A series of SevenNet-l3i5+D3(BJ) calculations in SevenNet was undertaken to establish the share of Si replaced by Sn at which the formation energy of Si2GeN4 (Pm) lies within 0.050 eV/atom of -0.369 eV/atom. The available settings are limited to 0, 25, 50, 75 and 100 %, and calculations at intermediate values are not possible.

The initial run was made at 0 % and produced -0.878 eV/atom. The starting setting was the most extreme one available. Its value fell short of the target. Settings on the far side do not exist, so the search moved the other way. With 50 %, the value is -0.356 eV/atom. This value agrees with the target of -0.369 eV/atom within the tolerance, and the search ends here. If the runs are interpolated, -0.369 eV/atom exactly is expected at approximately 48.8 %.